Which of 9 crystals of four elements has a volume per atom of 10.0 Å³, within 0.5 Å³? The volume per atom is calculated for one candidate at a time with MACE-MPA-0 in MACE.

Each candidate's mean atomic mass is already available, as listed here.

| candidate | structure | mean atomic mass (u) |
|---|---|---|
| Cd4TeSeS2 | C2/m | 90.0 |
| ScInB4N6 | P3m1 | 23.9 |
| Al2In4Sb3As3 | C2 | 91.9 |
| K2MgSiO4 | F-43m | 24.3 |
| CeGa2PbO6 | R32 | 58.3 |
| La2YAl3O9 | P-3m1 | 39.4 |
| Ba2CaIrO6 | Fm-3m | 60.3 |
| YInPdO4 | I4mm | 53.4 |
| Mn2AlGaGe2 | P4mm | 58.6 |

Within crystals of four elements, earlier results link a higher mean atomic mass to a larger volume per atom in most cases. This points the search to the next candidate. The first candidate is Al2In4Sb3As3, with a volume per atom of 30.4 Å³. The last value is too high. A lower mean atomic mass points to ScInB4N6, at 23.9 u, which gives 8.6 Å³. Based on a straight line through the last two values, the target lies at a mean atomic mass of approximately 28.3 u. The closest candidate not yet calculated is K2MgSiO4, at 24.3 u, and its result is 17.2 Å³. No crystal meeting the condition was found in three runs. Taken together with the guiding rule, the results narrow the wanted mean atomic mass to the interval between 23.9 u and 24.3 u. The untried candidates all lie outside it, so the search ends. The closest value obtained was 8.6 Å³, for ScInB4N6.